This section seeks the pressure at which LaS (rock salt) attains a Fermi velocity of 9.01 ×10⁵ m/s, to within 0.02 ×10⁵ m/s, using rSCAN as implemented in Quantum ESPRESSO 7.5. The calculations start from crystal structures that had already been relaxed with PBEsol. Calculations are available only at 0, 1.5, 3, 4.5 and 6 GPa, so the answer can be given only in terms of these settings.

A first calculation at 0 GPa gives a value of 8.63 ×10⁵ m/s.

With the first run at one end of the range producing a value that was too low, only settings lying on one side were left to examine. Of these, 3 GPa came next, and the result was 8.84 ×10⁵ m/s.

From a straight line through the last two results, the target should be reached at about 5.4 GPa, and the run at the nearest available setting, 6 GPa, yields 9.02 ×10⁵ m/s.

The result is thus within the tolerance, which concludes the search after three runs.

The runs described above are collected in the table below, in the order in which they were carried out.

| pressure (GPa) | mean Fermi velocity (×10⁵ m/s) |
|---|---|
| 0 | 8.63 |
| 3 | 8.84 |
| 6 | 9.02 |